## The pressure of La (diamond) as a function of volume per atom: locating a target value

Our question concerns La (diamond): which volume per atom yields a pressure of 5.7 GPa within 0.7 GPa? We proceed by running PBEsol calculations in VASP. Since calculations could be done at 31.164, 32.581, 33.997, 35.414, 36.83, 38.247, 39.664 and 56.756 Å³ only, the question must be answered among these values.

At 56.756 Å³, the starting point, the result is −4.8 GPa. Because a smaller volume means a higher pressure and the current value is too low, the search moves to 38.247 Å³. The result there is −3.2 GPa. The last step went the right way but not far enough, so we move on to 35.414 Å³. It gives 0.0 GPa. A straight line through the last two runs reaches the target at about 30.4 Å³. The nearest available setting is 31.164 Å³, which gives 9.7 GPa. From a straight line through the two latest points, the target should lie at roughly 32.9 Å³. A run at 32.581 Å³, the nearest setting to this, yields 5.6 GPa. We have thus reached 5.7 GPa within the tolerance, and the search finishes here.

All of the calculations mentioned so far appear below, listed in the order in which they were run.

| volume per atom (Å³) | pressure (GPa) |
|---|---|
| 56.756 | −4.8 |
| 38.247 | −3.2 |
| 35.414 | 0.0 |
| 31.164 | 9.7 |
| 32.581 | 5.6 |